The pressure at which Al3Cu2Ir (Fmm2) reaches a given density

This part of the data set asks at which pressure the density of Al3Cu2Ir (Fmm2) reaches 8.242 g/cm³, within 0.010 g/cm³. The answer comes from calculations with r2SCAN in VASP 6.6.1. The settings covered by the runs are 0, 1.5, 3 and 6 GPa. No other settings can be checked with this data.

The first setting tried is 1.5 GPa, and the result is 8.167 g/cm³. The value so far is too low. Since pressure raises the density, the next run uses 6 GPa, which gives 8.386 g/cm³. The last two runs define a straight line that meets the target at about 3.0 GPa. The nearest setting available is 3 GPa, where the calculation gives 8.242 g/cm³. This is within the tolerance, and the search ends after three runs.